The aim here is to find the biaxial strain in the (100) plane at which TiSi2O6 (C2) attains a volume per atom of 14.421 Å³, to within 0.040 Å³. The volume per atom is computed with PBEsol in the unnamed code. It should be kept in mind that the calculations were restricted to -1, 0, +1 and +2 %.

The first run, at 0 %, gives 14.684 Å³. The current value is too high, and the physics offers a clear guide here: stretching a crystal usually gives it more volume. Following this, the search turns to −1 %, where the value is 14.444 Å³. With the result now inside the tolerance, the search ends. It required two runs in all.